## Re3WB8 (Imm2): biaxial strain in the (001) plane required for a given mean nearest-neighbour distance

The question was at which biaxial strain in the (001) plane the mean nearest-neighbour distance of Re3WB8 (Imm2) would be 1.956 Å, with a tolerance of 0.002 Å. It was answered by runs with PBEsol in GPAW 26.7.0. The available settings were limited to -1.2, 0, +1.2 and +2.4 %, and no runs were made at other values.

The search began at 0 %, where the calculation gave 1.944 Å.

The result up to this point was too low. Because stretching a crystal usually moves its atoms apart, the setting was changed to +1.2 %. This gave 1.956 Å.

The target of 1.956 Å was thereby met within the tolerance, and the search ended after two runs.